# Matching a desired mean nearest-neighbour distance across crystals of space group I-4

To find which of 13 crystals of space group I-4 reaches a mean nearest-neighbour distance of 1.70 Å within 0.03 Å, the candidates are calculated one after another with CP2K at the PBE level. The table below gives the mean atomic mass of each candidate, which is known beforehand.

```
candidate    mean atomic mass (u)
AlAsO4                         28
SnO2                           50
ZrSi4C5                        26
ZnAl2Se4                       62
ZnIn2Se4                       87
Li2ZnSnS4                      41
AuPS4                          59
Zr2HfGeO8                      47
SiPbO4                         50
ScPO4                          23
InCuSn2P4                      67
ZrHfSiGeSe8                    84
TiSnSe4                        80
```

Among crystals of space group I-4, earlier results indicate that a higher mean atomic mass mostly goes together with a larger mean nearest-neighbour distance, which served as a guide in selecting the next candidate. The first candidate is ZnIn2Se4, whose mean nearest-neighbour distance comes out as 2.55 Å. Too high a result leads next to AlAsO4, whose mean atomic mass of 28 u is lower, and the calculation gives 1.72 Å. As this result meets the target within the tolerance, this crystal is the one being looked for, and the search was complete after two runs.